### Share of Cd replaced by Zn required for a target mean nearest-neighbour distance in MgCdTe2 (R3m)

At which share of Cd replaced by Zn does MgCdTe2 (R3m) have a mean nearest-neighbour distance of 2.67 Å, within 0.01 Å? This is determined with PBEsol calculations in VASP. Only the following settings are available for runs: 0, 25, 50, 75 and 100 %.

The search begins at 50 %, with a result of 2.71 Å. The result exceeds the target. A second run at 75 %, to find the direction, gives 2.69 Å.

The last two runs, joined by a straight line, meet the target at roughly 100 %. The next run is at 100 %: 2.67 Å. The result lies within the tolerance, and no further runs are needed.